Search for a target entropy at 298 K among crystals of space group P4/mmm that contain palladium

To find which of 10 crystals of space group P4/mmm that contain palladium reaches an entropy at 298 K of 39.55 J/(K·mol of atoms) to within 0.60 J/(K·mol of atoms), candidates were calculated in turn using PET-OMAD-S as implemented in UPET 0.3.1.

The volume per atom of each candidate is known from earlier calculations and is listed in the following table.

```
candidate  volume per atom (Å³)
PdRh                       14.0
AgPd                       15.5
PdIr                       14.2
VPd                        13.6
K2PdBr4                    33.1
TaPd                       15.7
PdRu                       13.9
LiScPd2                    15.2
Hg2Pd                      21.6
PdPt                       14.7
```

For crystals of space group P4/mmm that contain palladium, earlier calculations indicate that the entropy at 298 K is mostly higher where the volume per atom is larger. The search made use of this.

Starting with PdRu, the calculation gives an entropy at 298 K of 32.68 J/(K·mol of atoms).

Since the value falls short of the target, the next candidate is Hg2Pd, whose volume per atom is larger at 21.6 Å³. Its result is 49.99 J/(K·mol of atoms).

A linear estimate from the two latest results places the target near a volume per atom of 17.0 Å³. The nearest remaining crystal is TaPd (15.7 Å³), which yields 37.32 J/(K·mol of atoms).

The search ended without a match. Taken together, the results and the rule that guided the search place the sought crystal at a volume per atom between 15.7 Å³ and 21.6 Å³, yet none of the remaining candidates falls within that interval. The closest value obtained was that of TaPd, at 37.32 J/(K·mol of atoms).